Which biaxial strain in the (100) plane gives NiPtIr2Si4 (Pm) the wanted volume per atom

Calculations with r2SCAN in VASP 6.6.1 determine at which biaxial strain in the (100) plane the volume per atom of NiPtIr2Si4 (Pm) reaches 13.483 Å³, to within 0.030 Å³. The accessible settings are limited to -3, -2, -1 and 0 %.

Starting at -2 %, the value is 13.635 Å³.

The value so far is too high. Since stretching a crystal usually gives it more volume, the next run uses -3 %, which gives 13.478 Å³. The value falls within the tolerance, and no further runs are needed.